A search over crystals of three elements for a given Debye temperature

The question here is which of 13 crystals of three elements has a Debye temperature of 310 K, within 10 K. The Debye temperature is calculated with PET-OMat-S in UPET, one candidate at a time.

We already have the volume per atom of each candidate from earlier calculations. I have listed them here:

<table>
<tr><th>candidate</th><th>volume per atom (Å³)</th></tr>
<tr><td>Si14GePb (P-4m2)</td><td>21.59</td></tr>
<tr><td>CdHgS2 (P-4m2)</td><td>26.55</td></tr>
<tr><td>CdCuS2 (P-4m2)</td><td>21.57</td></tr>
<tr><td>Ta2CoCu (P4/mmm)</td><td>14.63</td></tr>
<tr><td>GaInN2 (P3m1)</td><td>13.90</td></tr>
<tr><td>Ni2CuSn (Amm2)</td><td>13.33</td></tr>
<tr><td>CrPd3Pt (Cm)</td><td>14.91</td></tr>
<tr><td>FeNi2Pt (Pmma)</td><td>12.42</td></tr>
<tr><td>Al2CuPt (P4/mmm)</td><td>14.08</td></tr>
<tr><td>Hg5Te2S3 (R3m)</td><td>30.87</td></tr>
<tr><td>TiTa3O8 (P2/m)</td><td>11.72</td></tr>
<tr><td>InCo3O6 (R3)</td><td>9.69</td></tr>
<tr><td>HgPb2Te3 (Imm2)</td><td>34.79</td></tr>
</table>

In earlier results for crystals of three elements, the ones with a larger volume per atom were mostly the ones whose Debye temperature was lower, and that guided the order of the search.

I started with FeNi2Pt, which gave 393 K.

Too high, so the search moved to a larger volume per atom. The next candidate, CrPd3Pt with 14.91 Å³, gave 307 K.

Since that is close enough to 310 K, this crystal is the one the search was meant to find, and the search ends after two runs.